**Setting biaxial strain in the (001) plane to reach a given volume per atom in Al7GaAs8 (P-4m2)**

Target: volume per atom of Al7GaAs8 (P-4m2) at 23.220 Å³ ± 0.030 Å³. Variable: biaxial strain in the (001) plane. Method PET-OMat-S+D3(BJ), program UPET 0.3.1. Runs are available only at 0, +1, +2 and +3 %.

Run 1, at 0 %: 22.800 Å³. Value so far is too low. Since stretching a crystal usually gives it more volume, the next setting is +1 %, which gives 23.018 Å³. A line through the last two results gives about +1.9 %. Nearest setting is +2 %, result 23.227 Å³. That meets the tolerance. No further runs needed.